## Finding the biaxial strain in the (010) plane that gives Ga2AsP (Cm) a set band gap

CP2K calculations with LDA guide the search. The target is a band gap of 0.827 eV for Ga2AsP (Cm), within 0.030 eV. We vary the biaxial strain in the (010) plane. Only a fixed set of settings is available: 0, +1, +2 and +3 %.

The first run, at +2 %, gives 0.631 eV. This is below the target. We do not yet know the direction, so a second run at 0 % follows. It yields 1.036 eV.

Fit a straight line to the last two points. It predicts the target at about +1.0 %. At +1 %, the nearest setting, we obtain 0.837 eV. The result is within the tolerance, so no further run is needed.